Calculations with SevenNet-0 in SevenNet 0.13.0 are used to find, among 9 crystals that contain silver, a crystal with a maximum zone-centre phonon frequency without LO shift of 163.55 cm⁻¹, within 20.00 cm⁻¹. The candidates are treated one at a time. The mean nearest-neighbour distance of each candidate is known from earlier calculations and is listed in the following table.

```
candidate           mean nearest-neighbour distance (Å)
NiCu4AgSn2 (Pm)                                   2.637
LaAgTe2 (R-3m)                                    3.130
Cs2InAgBr6 (Fm-3m)                                2.998
GaInCuAgO4 (P3m1)                                 2.015
NiAg2Sn (Pmmn)                                    2.752
CuAgS (Cmcm)                                      2.324
TlAgGe2O6 (R-3)                                   2.033
Al5Cu4Ag (Cm)                                     2.489
ZnAgAsO4 (I-4)                                    1.864
```

As earlier results for crystals that contain silver show, those with a larger mean nearest-neighbour distance mostly have a lower maximum zone-centre phonon frequency without LO shift, and this relationship informs the order in which candidates are examined.

The calculation for ZnAgAsO4, taken first, gives 769.51 cm⁻¹. The result is above the target, which points to a crystal with a larger mean nearest-neighbour distance. For LaAgTe2, with a mean nearest-neighbour distance of 3.130 Å, the value obtained is 109.05 cm⁻¹. Linear estimation from the two latest results indicates a mean nearest-neighbour distance of about 3.026 Å. Of those remaining, Cs2InAgBr6 (2.998 Å) is the nearest, and it gives 155.60 cm⁻¹. For Cs2InAgBr6, the result of 155.60 cm⁻¹ meets the target of 163.55 cm⁻¹, so the search concludes after three runs.